Task: find the pressure that brings the c-axis phonon-limited resistivity at 300 K of Ti (P6/mmm) to 52 μΩ cm (tolerance 1 μΩ cm). Method: r2SCAN, program: the unnamed code. The set of settings for which results can be obtained is limited to 0, 4, 8 and 12 GPa.

The search begins at 8 GPa, where the value is 47 μΩ cm.

This is too low. One run does not show which way to go, so a second run is made at 4 GPa. It gives 52 μΩ cm. The deviation from the target 52 μΩ cm is within the tolerance. The search ends here.